The task is to find which of 14 crystals of space group P-3m1 comes to a Fermi velocity of 4.53 ×10⁵ m/s, allowing 0.20 ×10⁵ m/s. The candidates are calculated with r2SCAN in VASP, one at a time. For the relaxation of the crystal structures, PBE was used, a different method from the one behind these values.

The table below lists the known mean atomic mass for each of the candidates.

```
candidate,mean atomic mass (u)
HfTiN2,63.6
CuPtSn2,124.0
HfVN2,64.4
MnFeTe2,91.5
NiAgSn2,101.0
AuPtSn2,157.4
TaMoN2,76.2
AgPtSn2,135.1
NiAgSb2,102.5
CuAuSn2,124.5
NiPd,82.6
MnCoTe2,92.3
NbMnP2,52.4
SiSn,73.4
```

The choice of candidates was guided by a trend seen in earlier results for crystals of space group P-3m1: those with a higher mean atomic mass mostly have a higher Fermi velocity.

1. The first calculation is for NbMnP2 and gives 3.63 ×10⁵ m/s.
2. Since the result is below the target, a crystal with a higher mean atomic mass is chosen next. This is HfTiN2, whose mean atomic mass is 63.6 u, and it gives 4.36 ×10⁵ m/s.

With this value inside the tolerance, this crystal is the one that was looked for.